**Minimum direct gap as a criterion for choosing among crystals that contain magnesium**

This entry searches 14 crystals that contain magnesium for a minimum direct gap of 1.358 eV, allowing a deviation of 0.060 eV. Each candidate is calculated separately with LDA (VWN) in FLEUR. These calculations start from structures that had been relaxed with PBEsol.

The following table gives the mean atomic mass of every candidate, which is available beforehand:

```
candidate         structure  mean atomic mass (u)
MgTiO3     cubic perovskite                    24
MgGeN2                 P3m1                    31
MgZn2Te3               P3m1                    90
MgH2                 rutile                     9
MgZn2S3                P3m1                    42
Mg6ZnS7                R-3m                    31
MgZn2Se3               P3m1                    65
MgZn2O3                P3m1                    34
Mg2FeH6               Fm-3m                    12
MgCdTe2               P-4m2                    98
MgZnCdO3               P3m1                    42
MgGeO2               Cmc2_1                    32
MgCd2S3                P3m1                    58
MgCd2Se3               P3m1                    81
```

Within crystals that contain magnesium, earlier calculations show that a smaller minimum direct gap mostly accompanies a higher mean atomic mass. Candidates are chosen with this in mind. Mg6ZnS7 is calculated first and gives 2.096 eV. This is too high, so a crystal with a higher mean atomic mass is taken next: MgCd2S3, whose mean atomic mass is 58 u. It gives 1.367 eV. Its value lies within the tolerance, and this crystal is accordingly the one that was sought. The search required two runs.